The thickness of a film with (100) faces required for a chosen mean nearest-neighbour distance in LiZnPS4 (I-4)

The mean nearest-neighbour distance of LiZnPS4 (I-4) depends on the thickness of a film with (100) faces. We seek the setting that gives 2.1285 Å, within 0.0009 Å, using calculations with PBEsol in Quantum ESPRESSO. Calculations are available only at the following settings: 5.7, 8.6, 11.4 and 14.3 Å.

The first run, at 11.4 Å, gives 2.1238 Å.

Because the value is too low and its dependence on the setting is not yet known, a second run follows at 8.6 Å. It gives 2.1193 Å.

Since the last step went the wrong way, we reverse direction and try 14.3 Å. This gives 2.1279 Å.

At 14.3 Å we obtain 2.1279 Å, which is within the required tolerance of the target. This concludes the search after three runs.